# Pressure as a control of the volume per atom in GaN (zinc blende)

This section locates, by PBE calculations in Quantum ESPRESSO, the pressure for which the volume per atom of GaN (zinc blende) equals 11.691 Å³ within 0.010 Å³. Calculations are available only at 0, 1.5, 3 and 4.5 GPa.

The first run, at 4.5 GPa, gives 11.505 Å³. It is known that pressure lowers the volume per atom. As the result was too low, the search moved to 1.5 GPa and obtained 11.693 Å³. This value falls within the tolerance, and no further runs are needed.